The goal is a density of 5.73 g/cm³, within 0.20 g/cm³. There are 13 crystals that contain copper to choose from, and each is calculated with LDA in VASP 6.6.1 only when needed. Below, the known mean atomic mass of each candidate is listed:

| candidate | mean atomic mass (u) |
|---|---|
| AlCuAgPt (Pmmm) | 98.37 |
| Ta3Co2Cu (P4/mmm) | 120.71 |
| CuBSe2 (I-42d) | 58.07 |
| NiCuRu (Imm2) | 74.44 |
| AlCu6Ir (R-3m) | 75.06 |
| Ti3Cu2Ag (Pmmn) | 63.09 |
| GaCdCu (Pmmm) | 81.89 |
| CuSnO3 (R-3) | 46.05 |
| Cu2AuSn (P-6m2) | 110.69 |
| Cu3Ag3Pb2 (Pmm2) | 116.08 |
| NiCu2 (Immm) | 61.93 |
| Al4CoCu (I422) | 38.40 |
| Zr2Ti2CuAg (P4mm) | 74.93 |

The choice is guided by earlier results for crystals that contain copper, where a higher density is mostly found together with a higher mean atomic mass.

First, Cu2AuSn is calculated, giving 11.00 g/cm³. The result is too high, so the search moves to a lower mean atomic mass. For NiCu2, with 61.93 u, the value is 9.71 g/cm³. That is too high, so the next candidate should have a lower mean atomic mass: Al4CoCu, with 38.40 u. It gives 4.71 g/cm³. Next, a linear estimate from the last two results gives a mean atomic mass of about 43.20 u, so CuSnO3 (46.05 u) is calculated. It gives 7.00 g/cm³. After four runs, the search stops without a match. The results so far and the rule behind the search say that the wanted crystal should have a mean atomic mass between 38.40 u and 46.05 u. None of the untried candidates falls in that range. The closest result was that of Al4CoCu, with 4.71 g/cm³.